Which biaxial strain in the (0001) plane gives MgZnHgTe3 (P3m1) a maximum zone-centre phonon frequency without LO shift of 253.5 cm⁻¹ within 0.5 cm⁻¹? Runs with MACE-MPA-0 in MACE 0.3.16 answer this. Only the settings -4.5, -3, -1.5 and 0 % are available for runs.

At 0 %: 246.4 cm⁻¹.

Since the first run, at an extreme setting, fell short, the remaining candidates all lie on one side. -3 % gives 253.2 cm⁻¹.

That matches 253.5 cm⁻¹ within tolerance, and the search stops here, after two runs.